We calculate the maximum zone-centre phonon frequency without LO shift of 15 crystals that contain antimony one by one with PBEsol in VASP until one lands within 20.00 cm⁻¹ of 168.12 cm⁻¹. The table below lists the volume per atom of each candidate from earlier calculations.

```
candidate           volume per atom (Å³)
SrTaSbO6 (F-43m)                    13.6
Ga4Sb3As (I-42m)                    27.0
GaIn3Sb2AsP (Pmm2)                  29.1
In3SbAs2 (I-4m2)                    30.3
Al4Sb2AsP (Pm)                      25.3
Al4Bi2SbAs (P-42m)                  28.8
In5SbAsP3 (R3m)                     27.7
InSbS2 (P-6m2)                      25.3
Al4SbAs3 (R3m)                      24.4
CaAlSbO (P6_3mc)                    21.3
KSnSb (P6_3mc)                      35.9
BaCaLi2Sb2 (P-3m1)                  27.0
AlB2Sb2P (I-4m2)                    18.6
B4Sb3P (P-43m)                      16.1
Mg3Sb2 (P-3m1)                      25.8
```

Among crystals that contain antimony, those with a larger volume per atom mostly have a lower maximum zone-centre phonon frequency without LO shift, according to earlier results. We use this to choose the next candidate.

1. We start with Mg3Sb2, which gives 245.96 cm⁻¹.
2. That is too high, so the next candidate has a larger volume per atom: In5SbAsP3, at 27.7 Å³. It gives 312.28 cm⁻¹.
3. The value for In5SbAsP3 goes the wrong way despite its volume per atom. The rule of thumb has limits, and the search carries on. To bring the value down, we pick a crystal with a larger volume per atom, GaIn3Sb2AsP at 29.1 Å³. It gives 298.27 cm⁻¹.
4. Above target. Next comes In3SbAs2, with a larger volume per atom (30.3 Å³), and the result is 202.77 cm⁻¹.
5. Too high. The next choice is KSnSb, with a larger volume per atom of 35.9 Å³, and it returns 174.98 cm⁻¹.

That result matches the target within the tolerance, and this crystal is the one the search looks for.